Tuning the minimum direct gap of ZnAlInO4 (Imma) by strain along [010] under uniaxial stress

To establish the strain along [010] under uniaxial stress at which the minimum direct gap of ZnAlInO4 (Imma) equaled 2.20 eV to within 0.01 eV, a series of PBEsol calculations was run in the unnamed plane-wave code. Only the settings -4.5, -3, -1.5 and 0 % were available for the calculations.

The first run, at 0 %, gave 2.13 eV.
With the first result too low at an end of the available range, all remaining candidates lay on a single side. -3 % was tried next and gave 2.26 eV.
A straight line through the last two runs reached the target at about -1.6 %. The nearest available setting, -1.5 %, gave 2.20 eV.
The result was accordingly accepted as matching the target of 2.20 eV, and the search was stopped.